### Tuning the volume per atom of LiGaGe (P6_3mc) by biaxial strain in the (0001) plane

At what biaxial strain in the (0001) plane is the volume per atom of LiGaGe (P6_3mc) equal to 17.723 Å³, within 0.060 Å³? AM05 calculations in SIESTA give the answer. The available settings are -2, -1, 0, +1 and +2 %, and no others can be run.

Starting at 0 % gives 17.169 Å³. The current value is too low. It is known that stretching a crystal usually gives it more volume. This points to +2 %, and the run there gives 17.750 Å³. The result lies within the tolerance, so no further run is needed. Interpolation puts the exact value of 17.723 Å³ at about +1.91 %.